# Finding the biaxial strain in the (001) plane that gives MgZnSn4O10 (Amm2) a chosen volume per atom

The aim here is to find the biaxial strain in the (001) plane that gives MgZnSn4O10 (Amm2) a volume per atom of 12.6 Å³, within 0.1 Å³. All runs use rigid-ion Morse, in LAMMPS. Runs are available only at -2, -1, 0, +1 and +2 %.

Starting at 0 %, the value is 12.9 Å³. The result so far is too high. Since stretching a crystal usually gives it more volume, the next setting is −2 %. It gives 12.6 Å³. This is within the tolerance. The search ends here.